The search covers 10 crystals of space group R3c, with the aim of finding a formation energy of -2.355 eV/atom (tolerance 0.090 eV/atom). Candidates were calculated one after another with PBE in SIESTA 5.4.2. The volume per atom of each candidate, taken from earlier calculations, is listed below.

| candidate | volume per atom (Å³) |
|---|---|
| NaTaO3 | 12.220 |
| ScBiO3 | 14.089 |
| MgHfO3 | 11.768 |
| TiMnO3 | 10.943 |
| AgS3N | 18.524 |
| K3SbTe4 | 38.957 |
| NaNbO3 | 12.359 |
| CaHgF3 | 17.269 |
| TiFeO3 | 10.537 |
| AlInSe3 | 24.002 |

For crystals of space group R3c, earlier results indicate that the formation energy tends to be higher when the volume per atom is larger. This was used to select the next candidate. For NaNbO3, the first candidate, the calculated formation energy is -2.580 eV/atom. This is below the target, so a crystal with a larger volume per atom was chosen next: ScBiO3, whose volume per atom is 14.089 Å³. It gives -2.403 eV/atom. The target is met by ScBiO3, which gives -2.403 eV/atom. The search took two runs.